### Which biaxial strain in the (0001) plane gives Al2PN (P3m1) the mean nearest-neighbour distance we want?

Here the task is to tune the biaxial strain in the (0001) plane until the mean nearest-neighbour distance of Al2PN (P3m1) is 2.026 Å, within 0.001 Å. The runs are done with PBEsol in GPAW 26.7.0. You can only run the calculation at the following settings: -1, -0.5, 0, +0.5 and +1 %.

The calculation at 0 % comes out at 2.029 Å. The current value is too high. We know that stretching a crystal usually moves its atoms apart. That points to −0.5 % as the next setting, and it gives 2.026 Å. We are within the tolerance now, so the search stops here after two runs.